Tuning the minimum direct gap of AlGa5As3P3 (Pm) by biaxial strain in the (010) plane

At which biaxial strain in the (010) plane does the minimum direct gap of AlGa5As3P3 (Pm) reach 2.185 eV, within 0.040 eV? We answer this with calculations using PBE0@PBE in GPAW 26.7.0. All structures had first been relaxed with PBE. The properties were then calculated with another method. Only the following settings can be used in a run: 0, +1.2, +2.4 and +3.6 %.

We start at 0 %. The result is 2.427 eV. The result of the first run, made at the edge of the range of settings, was above the target. This leaves settings on one side only. Of these, +1.2 % is run next, with the result 2.199 eV. The result meets the target of 2.185 eV within the tolerance. The search stops here.